The aim of this search is to identify, among 13 films with (001) faces that contain nitrogen, one whose minimum direct gap equals 3.913 eV to within 0.100 eV. Each candidate was calculated individually with VASP at the r2SCAN level.

The following table lists, for each candidate, the mean nearest-neighbour distance established in earlier calculations.

| candidate | crystal structure | film | mean nearest-neighbour distance (Å) |
|---|---|---|---|
| YSc4N5(001) | I4/m | 4.6 Å | 2.1502 |
| Sc2AlN3(001) | C2/m | 11.8 Å | 2.0733 |
| YN(001) | rock salt | 9.7 Å | 2.3507 |
| ScAlN2(001) | – | 8 Å, Sc at the surface | 2.0173 |
| SiN2(001) | Pa-3 | 8.9 Å | 1.6017 |
| HfMoN2O2(001) | C2/m | 13.0 Å | 1.8788 |
| Hf2N2O(001) | C2/c | 9.6 Å | 2.0265 |
| TaNO(001) | P2_1/c | 10.3 Å | 1.9671 |
| AlN(001) | – | 8 Å, Al at the surface | 2.0058 |
| InAlN2(001) | – | 8 Å, In at the surface | 2.0205 |
| YWN3(001) | C2/c | 5.8 Å | 1.9372 |
| GaAlN2(001) | – | 8 Å, Ga at the surface | 2.0170 |
| AlGaInN3(001) | P2_1 | 9.8 Å | 1.8986 |

For films with (001) faces that contain nitrogen, earlier calculations indicate that the minimum direct gap is mostly smaller where the mean nearest-neighbour distance is larger. This relation informed the order in which candidates were examined.

For TaNO(001), taken first, the result is 2.211 eV. This is too low, so a crystal with a smaller mean nearest-neighbour distance was chosen next: SiN2(001), with a mean nearest-neighbour distance of 1.6017 Å. It gives 3.968 eV. This crystal meets the requirement, and no further candidates were examined.